For Ga4Sn3Pb (I-42m), the question was at which pressure its density would equal 7.247 g/cm³, within 0.020 g/cm³. It was answered with MACE-MPA-0 calculations run in MACE. The settings open to the runs were limited to 0, 0.5, 1 and 1.5 GPa.

The first calculation was done at 0 GPa and gave 7.119 g/cm³. At this point the result was too low. It is known that pressure raises the density, so the search moved to 1 GPa. This gave 7.287 g/cm³. The runs at 0 GPa and 1 GPa bracketed the target. A run at 0.5 GPa, between the two, gave 7.205 g/cm³. Since 0.5 GPa and 1 GPa are neighbouring settings and their results enclosed 7.247 g/cm³, no further runs were possible. Neither was within the tolerance. The closest value, 7.287 g/cm³, came from 1 GPa, and a straight line between the two results reached the target at about 0.76 GPa.